## Picking one of the crystals that contain hafnium by its mean nearest-neighbour distance

Here we ask which of 13 crystals that contain hafnium comes within 0.0200 Å of a mean nearest-neighbour distance of 2.0271 Å. Calculations with PBEsol in Quantum ESPRESSO are run for one candidate after another.

Here is the mean atomic mass of each candidate, known before the search begins.

```
candidate          mean atomic mass (u)
ZrHfSi2 (P2_1/m)                  81.47
Zr3HfC4 (P4/mmm)                  62.53
Zr2Hf2C3N (R-3m)                  73.68
SrHfB2C2 (P-3m1)                  51.96
MgHfO3 (R3c)                      50.16
Hf2SiGeO8 (Cmm2)                  48.81
Hf2ZnGeO6 (R3)                    59.10
ZrHf5N6 (P2/m)                    88.98
SrHfTiPbO6 (Pmmm)                 61.72
ZrHf2C3 (P-3m1)                   80.71
HfAlTlAs2 (P-4m2)                111.94
HfSn3O8 (C222)                    55.22
Zr4HfN5 (I4/mmm)                  61.34
```

We can use what earlier results tell us about crystals that contain hafnium. In these, the ones with a higher mean atomic mass mostly also have a larger mean nearest-neighbour distance, and this steers the search.

First up is HfAlTlAs2. Its mean nearest-neighbour distance is 2.7247 Å. The value lies above the target, so we turn to HfSn3O8, whose mean atomic mass of 55.22 u is lower. It comes out at 2.0571 Å. A linear estimate from the last two results suggests a mean atomic mass of roughly 52.67 u. SrHfB2C2, with 51.96 u, is the nearest candidate left, and its result is 2.0168 Å. With that, this crystal meets the target of 2.0271 Å, and no further candidates need checking.